We determine the biaxial strain in the (111) plane for which the density of InP (zinc blende) equals 4.69 g/cm³ within 0.01 g/cm³, and we do so by running PBE calculations in GPAW 26.7.0. Only the settings -1.5, -0.75, 0, +0.75 and +1.5 % are open to us for calculations.

The search starts at -0.75 %, where the result is 4.65 g/cm³. So far the result is too low. We know that stretching a crystal usually lowers its density. This points to -1.5 %, which yields 4.71 g/cm³. Settings -1.5 % and -0.75 % sit next to each other, and their results enclose 4.69 g/cm³. Neither one is close enough, so the search ends without a match. The nearest result comes from -1.5 % (4.71 g/cm³). Interpolating linearly between them gives about -1.25 %.